# Which biaxial strain in the (001) plane gives Mg3BN3 (P4/mmm) the density I wanted

I searched for the biaxial strain in the (001) plane at which the density of Mg3BN3 (P4/mmm) comes to 2.81 g/cm³, with a tolerance of 0.01 g/cm³, running LDA in GPAW. For this I'm restricted to runs at -2, -1, 0, +1 and +2 %.

My first run was at -2 %, which gives 2.99 g/cm³. So far the value is too high. We know that stretching a crystal usually lowers its density, so the next setting I tried was 0 %. It gave 2.90 g/cm³. The straight line through the last two results hits the target around +2.0 %. The closest setting is +2 %, and that gives 2.81 g/cm³. That is within the tolerance, so I stopped there.